**Finding the wanted substitution energy among point defects in crystals that contain bismuth**

This exercise looks for a substitution energy of 0.43 eV, within 0.03 eV, among 8 point defects in crystals that contain bismuth. Candidates are run one after the other with PBE+D3(BJ) in Quantum ESPRESSO. The table below lists the change in volume per atom of each candidate from earlier calculations.

```
candidate,crystal structure,defect,change in volume (%)
CuBiSCl2,Cmcm,"Se-doped, cell of 30 atoms",1.3
BiSbTe2S,R3m,"Br-doped, cell of 35 atoms",1.5
BiSbTe2Se,R3m,"Ge-doped, cell of 35 atoms",-0.8
BiSb3Te5S,R3m,"Se-doped, cell of 40 atoms",-0.7
Bi4SeS,P-3m1,"Cl-doped, cell of 36 atoms",1.8
BiSI,Pnma,"Se-doped, cell of 24 atoms",1.0
Bi2TeSe,P3m1,"Cl-doped, cell of 36 atoms",0.0
BiSb3Te3Se3,R3m,"As-doped, cell of 30 atoms",-1.1
```

For point defects in crystals that contain bismuth, earlier results link a larger change in volume per atom to a lower substitution energy in most cases. The choice of candidates follows this rule.

The first candidate is Cl-doped Bi2TeSe. Its substitution energy comes out as -0.42 eV.

The value is too low. As-doped BiSb3Te3Se3, with a smaller change in volume per atom of -1.1 %, comes next and gives 0.91 eV.

Drawing a straight line through the last two results gives a change in volume per atom of about -0.7 % for the target. Next, then, is Se-doped BiSb3Te5S (-0.7 %), with -0.17 eV.

The last two results, joined by a straight line, point to a change in volume per atom near -0.9 %. Running Ge-doped BiSbTe2Se, whose change in volume per atom of -0.8 % is the nearest among those left, gives 0.41 eV.

With this result the target of 0.43 eV is met, and the search among the crystals is complete.